A screen of films with (101) faces by maximum atomic spin moment

Which of 10 films with (101) faces has a maximum atomic spin moment of 2.99 μB, within 0.08 μB? The maximum atomic spin moment was calculated for one candidate at a time with PBE in GPAW.

The mean nearest-neighbour distance of each candidate is known from earlier calculations and is listed in the table below.

```
candidate	crystal structure	film	mean nearest-neighbour distance (Å)
Mn2GaSn(101)	–	9 Å, Sn at the surface	2.6155
Ce2TeO2(101)	I4/mmm	3.9 Å	2.3966
Ga2NiSe4(101)	I-42m	4.9 Å	2.3586
Mn2AlGa(101)	–	9 Å, Al at the surface	2.6228
SrCo2As2(101)	I4/mmm	7.5 Å	2.4585
Mn2GaHg(101)	–	9 Å, Hg at the surface	2.6410
CrSb2(101)	I4/mcm	10.8 Å	2.7471
SrFe2BiAs(101)	–	8 Å, Bi at the surface	2.5689
MnGa(101)	P4/mmm	8.7 Å	2.6357
Co2B(101)	I4/mcm	6.5 Å	2.0472
```

For films with (101) faces, earlier results indicate that the maximum atomic spin moment is mostly larger where the mean nearest-neighbour distance is larger. The choice of candidates follows this tendency.

1. The first candidate is Mn2GaHg(101), whose maximum atomic spin moment comes out as 3.29 μB.
2. To lower the result, a candidate with a smaller mean nearest-neighbour distance is needed. Mn2GaSn(101), at 2.6155 Å, gives 2.61 μB.
3. As the result falls short of the target, the search moves to a larger mean nearest-neighbour distance. The next candidate, MnGa(101) (2.6357 Å), yields 3.01 μB.

This is the crystal that was looked for, and the search concludes after three runs.